Our aim is a density of 4.943 g/cm³ for AlGa5P2N4 (Cm), within 0.010 g/cm³. The setting to vary is the biaxial strain in the (001) plane, and each run is an MS2 calculation in VASP 6.6.1. Runs can be done at -2, -1, 0, +1 and +2 %, but not at any setting in between or beyond.

At 0 %, the first result is 4.997 g/cm³. The current result is too high. Given that stretching a crystal usually lowers its density, the setting +1 % is the sensible next step, and it yields 4.942 g/cm³. That meets the target of 4.943 g/cm³. The search is complete after two runs.